Out of 16 crystals that contain vanadium, one with a bulk modulus of 278 GPa is sought, within 9 GPa. Each candidate is calculated in turn with PET-OMat-S in UPET. Known values of the formation energy, from earlier calculations, are listed for each candidate below.

| candidate | structure | formation energy (eV/atom) |
|---|---|---|
| TaVGe4 | Pmc2_1 | -0.1462 |
| TiTaVC3 | I4mm | -0.6681 |
| VNi2RuSi8 | P4/mmm | -0.2415 |
| TiTaVB3 | Imm2 | -0.4808 |
| Hf2VC3 | I4/mmm | -0.7101 |
| Ti2V2Si4As3P | I4mm | -0.5327 |
| VCoNi3Mo | C2 | -0.1192 |
| VMoN2 | Imm2 | -0.8701 |
| ZrTiVSi3 | Amm2 | -0.5360 |
| TaVIr | Pnma | -0.2466 |
| Ti3Nb2VN6 | Amm2 | -1.3667 |
| Ti2V2PdSi3 | Pm | -0.4713 |
| Nb3V2N5 | C2/m | -0.9523 |
| TiVW | Imma | 0.0017 |
| VMo2N3 | Pmn2_1 | -0.7132 |
| VIrSi | half-Heusler | -0.6034 |

The search relies on a trend seen in earlier results for crystals that contain vanadium. Those with a higher formation energy mostly have a lower bulk modulus. VMoN2 is calculated first. The result is 357 GPa. Since the value is too high, TiTaVB3 is chosen next for its higher formation energy, -0.4808 eV/atom. It gives 220 GPa. A linear estimate through the last two points gives a formation energy of about -0.6456 eV/atom. The nearest candidate still untried is TiTaVC3, at -0.6681 eV/atom, and it gives 276 GPa. That matches the target of 278 GPa, so this is the crystal sought. The search stops here.